# Dependence of the lattice parameter c of W2Te3Se (Pm) on share of W replaced by Nb

Target: a lattice parameter c of 13.448 Å ± 0.010 Å for W2Te3Se (Pm). Parameter varied: share of W replaced by Nb. Method: PBE+D3(BJ), the unnamed code. The protocol allows calculations at 0, 6.25, 12.5 and 25 % and at no intermediate or further settings.

At 25 % the first result is 13.195 Å. Since the result at the extreme setting was already too low, the search continues on the one remaining side with 6.25 %, which gives 13.420 Å. The change was in the right sense but too small. A run further along, at 0 %, yields 13.445 Å. This meets the target of 13.448 Å within the tolerance, and the search stops here.